We search for the biaxial strain in the (0001) plane that gives WMoN2 (P3m1) a mean nearest-neighbour distance of 2.1474 Å within 0.0008 Å. The mean nearest-neighbour distance is calculated with PET-OMat-S in UPET 0.3.1. Only the settings -3, -2, -1 and 0 % are available for calculation.

Starting at 0 %, the result is 2.1640 Å. The last result was too high. The relevant physical fact is that stretching a crystal usually moves its atoms apart. Accordingly, -1 % was chosen next. This run gave 2.1581 Å. A linear estimate gives about -2.8 %. The nearest setting that can be used is -3 %. It gives 2.1473 Å. This is within the tolerance. The search is complete.

The table below lists all runs described above in the order in which they were made.

| strain (%) | mean nearest-neighbour distance (Å) |
|---|---|
| 0 | 2.1640 |
| -1 | 2.1581 |
| -3 | 2.1473 |